The target is a bulk modulus of 300.6 GPa ± 7.0 GPa. Among 9 crystals that contain vanadium, candidates are calculated one by one using PET-OMat-S (UPET 0.3.1). For each candidate, the formation energy is available from earlier calculations and is given in the table below.

<table>
<tr><th>candidate</th><th>formation energy (eV/atom)</th></tr>
<tr><td>Ta2VC3 (I4/mmm)</td><td>-0.56</td></tr>
<tr><td>VAlSb (P3_112)</td><td>-0.07</td></tr>
<tr><td>V2MnCuSe7 (C2)</td><td>-0.33</td></tr>
<tr><td>NbV3Si4 (Pmmm)</td><td>-0.29</td></tr>
<tr><td>V8Pt (I4/mmm)</td><td>-0.20</td></tr>
<tr><td>VMo3N4 (P-3m1)</td><td>-0.66</td></tr>
<tr><td>HfTiV2C2N2 (P4/mmm)</td><td>-0.97</td></tr>
<tr><td>Zr2Hf2VN5 (R-3m)</td><td>-1.65</td></tr>
<tr><td>Ta2VMoSi8 (P4/mmm)</td><td>-0.41</td></tr>
</table>

For crystals that contain vanadium, a lower bulk modulus is mostly found together with a higher formation energy, according to earlier results. Candidates are chosen accordingly.

The first calculation, for VMo3N4, yields 349.0 GPa. This is above the target, so the next candidate has a higher formation energy: Ta2VMoSi8, with a formation energy of -0.41 eV/atom. It gives 180.1 GPa. The last two points, taken as linear, give a formation energy of about -0.59 eV/atom for the target. The nearest remaining candidate, Ta2VC3 with -0.56 eV/atom, gives 303.5 GPa. The crystal therefore matches the target of 300.6 GPa within tolerance, after three runs.